Finding a target band gap among crystals that contain oxygen

To find which of 10 crystals that contain oxygen reaches a band gap of 0.973 eV within 0.100 eV, the band gap is calculated for one candidate after another with r2SCAN+rVV10 in the unnamed plane-wave code.

Earlier calculations give the formation energy of each candidate:

| candidate | structure | formation energy (eV/atom) |
|---|---|---|
| Sr2ZrSnO6 | P4mm | -3.0771 |
| HfGe2SnO6 | P4/mmm | -1.7118 |
| ScGaO3 | R-3 | -2.9892 |
| MoO3 | P6/mmm | -1.9715 |
| MgZnO2 | P-4m2 | -2.2640 |
| BaSrCa2Sb2O | I4mm | -1.9184 |
| Sr3ZnFe2O6 | P4/mmm | -2.2501 |
| CaZr2PbO6 | Pmm2 | -3.1359 |
| Pb4Bi2O | I4/mmm | -0.2701 |
| Sr2HfSnO6 | P4/mmm | -3.1114 |

For crystals that contain oxygen, previous results link a higher formation energy to a smaller band gap in most cases, which informs the next choice.

The search starts with Sr2HfSnO6, which gives 3.565 eV. The result exceeds the target. Next is a crystal with a higher formation energy, BaSrCa2Sb2O (-1.9184 eV/atom), which gives 0.938 eV. This crystal meets the criterion, so no further candidates are checked.